Finding the pressure that gives Tl3AsS3 (R3m) a chosen lattice parameter c

Problem: find the pressure for which the calculated lattice parameter c of Tl3AsS3 (R3m) lies within 0.02 Å of 6.73 Å. Method: PBE, in CP2K. Only the following settings are available for runs: 0, 2, 4 and 6 GPa.

We begin at 0 GPa and obtain 7.22 Å. Because pressure usually shortens the lattice parameters, a result that is too high points toward 2 GPa. Running at 2 GPa, we obtain 6.95 Å. Drawing a straight line through the last two results, we expect the target near 3.6 GPa. We run at 4 GPa, the closest setting available, and obtain 6.83 Å. From a straight line through the last two points we estimate 5.7 GPa. The closest setting available is 6 GPa, giving 6.74 Å. This result is close enough to the target of 6.73 Å, and we stop here after four runs.

Here is the full list of runs from this exercise, kept in the order of calculation.

```
pressure (GPa)  c (Å)
0                7.22
2                6.95
4                6.83
6                6.74
```